Searching crystals that contain germanium for a chosen band gap

The task is to find which of 11 crystals that contain germanium comes to a band gap of 0.68 eV, allowing 0.03 eV. The candidates are calculated with LDA (VWN) in FLEUR MaX-R8.1, one at a time. Before these calculations, the crystal structures were relaxed with rVV10, which is another method. Before the search starts, the mean atomic mass of each candidate is known. The values are given below.

| candidate | mean atomic mass (u) |
|---|---|
| GeBi2Te4 (R-3m) | 143 |
| GeBi2Sb2Te7 (P-3m1) | 136 |
| GeSnS2 (Pmn2_1) | 64 |
| Ge2Sn3 (R-3m) | 100 |
| Sc2Ge2Te5 (P-3m1) | 97 |
| Y2Ge2Te5 (P-3m1) | 107 |
| Ge4TeSeS2 (Pm) | 70 |
| In2GeBi2Te7 (P-3m1) | 134 |
| In2GeSb2Te7 (P3m1) | 120 |
| Ge2TeS (Pmc2_1) | 76 |
| GeSnTe2 (Pmn2_1) | 112 |

Earlier results for crystals that contain germanium show that those with a higher mean atomic mass mostly have a lower value of the band gap. This was used to guide the choice of candidates.

Starting with GeBi2Te4, the band gap comes out as 0.48 eV. Since the result is below the target, a crystal with a lower mean atomic mass is chosen next. This is In2GeBi2Te7, whose mean atomic mass is 134 u, and it gives 0.00 eV. Here the rule of thumb fails, because the result for In2GeBi2Te7 moved away from the target. The mean atomic mass alone does not decide the outcome, so the search continues. Since the result is below the target, a crystal with a lower mean atomic mass is chosen next. This is Ge2TeS, whose mean atomic mass is 76 u, and it gives 0.83 eV. The value is too high. The next choice is therefore Sc2Ge2Te5, which has a higher mean atomic mass of 97 u, and its result is 0.70 eV. With this value inside the tolerance, this crystal is the one that was looked for.